Screening of films with (10-10) faces for a given surface energy

We ask which of 11 films with (10-10) faces has a surface energy of 1.77 J/m², within 0.06 J/m². We compute the surface energy for one candidate at a time with PBEsol in GPAW.

For each candidate, the mean nearest-neighbour distance is known from previous calculations. These values are shown below.

```json
[
  {"candidate": "AlP(10-10)", "crystal structure": "wurtzite", "film": "13.4 Å", "mean nearest-neighbour distance (Å)": 2.336},
  {"candidate": "Na2Li4InSb(10-10)", "crystal structure": "R-3m", "film": "5.6 Å", "mean nearest-neighbour distance (Å)": 2.825},
  {"candidate": "Cu5Pt(10-10)", "crystal structure": "P-3m1", "film": "9.0 Å", "mean nearest-neighbour distance (Å)": 2.486},
  {"candidate": "Sr(10-10)", "crystal structure": "hcp", "film": "7.2 Å", "mean nearest-neighbour distance (Å)": 4.069},
  {"candidate": "WN(10-10)", "crystal structure": "wurtzite", "film": "7.5 Å", "mean nearest-neighbour distance (Å)": 1.968},
  {"candidate": "CuAuSn2(10-10)", "crystal structure": "P-3m1", "film": "11.0 Å", "mean nearest-neighbour distance (Å)": 2.647},
  {"candidate": "SiC(10-10)", "crystal structure": "NiAs type", "film": "9.9 Å", "mean nearest-neighbour distance (Å)": 1.994},
  {"candidate": "GeTe(10-10)", "crystal structure": "NiAs type", "film": "11.0 Å", "mean nearest-neighbour distance (Å)": 2.866},
  {"candidate": "CoPdSn2(10-10)", "crystal structure": "P-3m1", "film": "6.8 Å", "mean nearest-neighbour distance (Å)": 2.530},
  {"candidate": "SrAs(10-10)", "crystal structure": "P-62m", "film": "7.1 Å", "mean nearest-neighbour distance (Å)": 2.800},
  {"candidate": "Na3Bi(10-10)", "crystal structure": "P6_3/mmc", "film": "14.0 Å", "mean nearest-neighbour distance (Å)": 3.038}
]
```

In earlier results for films with (10-10) faces, a larger mean nearest-neighbour distance usually accompanies a lower surface energy. Candidates are chosen with this in mind.

The first candidate is Na2Li4InSb(10-10). Its surface energy comes out as 0.52 J/m². The result is too low. We therefore pick a crystal with a smaller mean nearest-neighbour distance: SiC(10-10), at 1.994 Å. It gives 3.31 J/m². We draw a straight line through the last two results. It places the target near a mean nearest-neighbour distance of 2.453 Å. The nearest remaining candidate, Cu5Pt(10-10) at 2.486 Å, gives 1.81 J/m². The search is complete after three runs, as this crystal meets the target within the tolerance.